# PtSnS4 (single layer): setting the band gap by means of biaxial strain in its plane

The aim is to find the biaxial strain in its plane at which the band gap of PtSnS4 (single layer) reaches 2.197 eV, within 0.004 eV. This is determined by calculations with HSE06 in VASP. The atomic positions and cell parameters were fixed at the result of a preceding relaxation with PBE. Calculations are available only at the following settings: 0, +0.5, +1 and +2 %.

The first run, at 0 %, gives 2.178 eV. With the first run placed at the limit of the range and its value below the target, the choice of direction is fixed. The workflow proceeds to +0.5 %, for which the result is 2.199 eV. The result matches the target within the tolerance, and the workflow stops after two runs.